Calculations with MACE-MPA-0, performed with MACE 0.3.16, are used to establish at which biaxial strain in the (0001) plane the density of NaAgBrCl (R3m) comes to 4.104 g/cm³ within 0.008 g/cm³. The settings open to calculation are restricted to 0, +1, +2 and +3 %.

A value of 4.050 g/cm³ results from the first run, at +2 %. Because the current result is too low and stretching a crystal usually lowers its density, the search proceeds to +1 %. The value found there is 4.088 g/cm³. The last step went in the right direction but not far enough, so the next run is made at 0 %. It gives 4.127 g/cm³. No setting meets the tolerance. The settings 0 % and +1 % are neighbours, and their results enclose the target of 4.104 g/cm³ without either coming close enough. Of the two, +1 % comes closest, giving 4.088 g/cm³. Interpolating linearly between them, the target would be reached at about +0.6 %.